# Search over pressure for a target lattice parameter c in SnP3 (R-3m)

At which pressure does the lattice parameter c of SnP3 (R-3m) come to 9.626 Å, within 0.040 Å? We answer this with PET-MAD-S 1.6 runs in UPET 0.3.1. The setup allows runs at 0, 2, 4 and 8 GPa and at no other settings.

First run at 0 GPa: 10.435 Å. So far the value is too high, and pressure usually shortens the lattice parameters. This points to 2 GPa as the next setting. It gives 10.191 Å. A straight line through the last two runs reaches the target at about 6.6 GPa. The nearest available setting is 8 GPa, and it gives 9.652 Å. This is within the tolerance, so the search stops here.